### Which of the crystals that contain oxygen has the wanted mean nearest-neighbour distance

Among 9 crystals that contain oxygen, we look for one with a mean nearest-neighbour distance of 2.032 Å, within 0.020 Å. Each candidate is calculated in turn with SevenNet-0 in SevenNet. For every candidate, the mean atomic mass is known in advance:

| candidate | structure | mean atomic mass (u) |
|---|---|---|
| Cs3NbO8 | I-42m | 51.6 |
| ZrHfSiGeO8 | I-4 | 41.5 |
| InAgGe2O6 | R-3 | 46.4 |
| HfSi3PbO9 | P-6c2 | 43.9 |
| Cu4SO | P-43m | 50.4 |
| LaYO2F2 | R3m | 49.6 |
| MgZn2CdO4 | Pm | 41.4 |
| Bi4IBr3O4 | Pm | 105.5 |
| BaYCuAgO5 | P4mm | 53.1 |

For crystals that contain oxygen, previous calculations show a trend: the mean atomic mass and the mean nearest-neighbour distance mostly rise together. A higher mean atomic mass therefore suggests a larger mean nearest-neighbour distance.

1. The calculation for LaYO2F2, the first candidate, gives 2.372 Å.
2. The result is above the target. We turn to MgZn2CdO4, whose mean atomic mass is lower at 41.4 u, and obtain 2.009 Å.
3. A straight line through the last two results puts the target at a mean atomic mass of about 41.9 u. Of the remaining candidates, ZrHfSiGeO8 comes nearest, with 41.5 u, and it gives 1.799 Å.
4. For ZrHfSiGeO8 the value went the wrong way, although the rule of thumb suggested otherwise. The mean atomic mass alone does not decide the outcome. To raise the result, we choose InAgGe2O6, whose mean atomic mass of 46.4 u is higher. The calculation gives 2.024 Å.

That settles the search: this crystal is the one wanted.